Matching a target effective hole mass within crystals of four elements

Looking among 13 crystals of four elements for an effective hole mass of 1.88 mₑ within 0.09 mₑ. Effective hole mass is calculated for one candidate at a time, with PW91 in SIESTA 5.4.2. Each candidate already has a calculated band gap, listed below.

```
candidate	band gap (eV)
Cs2Sn2Br3Cl3 (Amm2)	0.873
Ba2HfTiO6 (Amm2)	2.791
ScInSi2O7 (C2)	3.369
MgZn3Cd2O6 (Cm)	0.683
Si2GeCO8 (C2)	4.144
Al2Ga2AsP3 (Cm)	1.389
AlGaAg2Te4 (I-4)	0.587
Sc2AlInO6 (R3)	3.260
Cs2CaHgF6 (Fm-3m)	3.707
Al2GaSb2As (Pm)	0.337
GaInCu2O4 (P2/m)	0.332
LuSc2BiO6 (R32)	1.682
Rb2K2Se3S3 (Cm)	0.721
```

The choice is guided by earlier results for crystals of four elements: where the band gap is larger, the effective hole mass is mostly larger.

1. First candidate: Si2GeCO8, effective hole mass 2.42 mₑ.
2. To bring the result down, ScInSi2O7 was tried, having a smaller band gap of 3.369 eV. It gives 2.36 mₑ.
3. This is too high, so a crystal with a smaller band gap is taken next: Ba2HfTiO6, whose band gap is 2.791 eV. It gives 1.26 mₑ.
4. Linear estimate from the last two results: band gap about 3.117 eV. Closest remaining is Sc2AlInO6, at 3.260 eV, giving 1.82 mₑ.

It is within tolerance, so this is the crystal sought.